# Strain along [1-100] under uniaxial stress required for a target volume per atom in SiC (wurtzite)

The question here is at which strain along [1-100] under uniaxial stress the volume per atom of SiC (wurtzite) reaches 10.35 Å³, within 0.01 Å³. Calculations with PBE in VASP are used to answer it. The available settings are limited to -3, -2, -1 and 0 %, and no runs are possible between or beyond them.

A first run at 0 % gives 10.50 Å³. So far the result is too high. It is known that stretching a crystal usually gives it more volume, and this points to -2 % as the next setting. That run gives 10.35 Å³. That result is close enough to 10.35 Å³, and the search stops.